# Locating the target band gap in a screen of crystals of space group R-3m that contain oxygen

The task is to find, among 12 crystals of space group R-3m that contain oxygen, one with a band gap of 0.81 eV within 0.20 eV. The band gap is calculated with PBE in VASP, candidate by candidate.

The volume per atom of each candidate is known from earlier calculations:

| candidate | volume per atom (Å³) |
|---|---|
| KScO2 | 14.071 |
| Y2O3 | 26.363 |
| CaMnO2 | 12.541 |
| KLaO2 | 18.983 |
| Li2VCo3O8 | 9.380 |
| Fe3BiO8 | 12.503 |
| Li3FeNi3O8 | 9.139 |
| Cr3FeCo2O8 | 10.326 |
| LaCuO2 | 18.368 |
| KYO2 | 16.398 |
| Mn2SO | 13.521 |
| ZrTiO4 | 10.297 |

The choice is guided by earlier results for crystals of space group R-3m that contain oxygen: there, a larger volume per atom mostly means a larger band gap.

Starting with Y2O3, we obtain a band gap of 1.87 eV.

Since the value is too high, we pick KLaO2, whose volume per atom is smaller at 18.983 Å³. The result is 3.87 eV.

KLaO2 breaks the rule of thumb, moving the result away from the target. So volume per atom is not all that counts, and the search goes on. Since the value is too high, we pick Li2VCo3O8, whose volume per atom is smaller at 9.380 Å³. The result is 0.26 eV.

A straight line through the last two results meets the target at a volume per atom of about 10.843 Å³, so we calculate Cr3FeCo2O8, the nearest remaining at 10.326 Å³, and get 0.00 eV.

The result for Cr3FeCo2O8 moved away from the target, against the rule of thumb, so volume per atom is not all that counts. The search continues. Since the value is too low, we pick CaMnO2, whose volume per atom is larger at 12.541 Å³. The result is 0.68 eV.

This crystal is therefore the one looked for. Search complete after five runs.